Task: find the biaxial strain in the (100) plane at which the volume per atom of Ge3Sn3N8 (Pm) reaches 14.81 Å³, within 0.02 Å³. We answer this with SevenNet-l3i5+D3(BJ) calculations in SevenNet. Only the settings 0, +0.75, +1.5 and +2.25 % can be used for the runs.

Run 1 is at 0 %. We get 14.61 Å³. With +1.5 % we get 14.82 Å³. We chose this setting because the last value was too low and stretching a crystal usually gives it more volume. This is close enough to 14.81 Å³. We stop after two runs. An interpolation between the runs puts exactly 14.81 Å³ at about +1.429 %.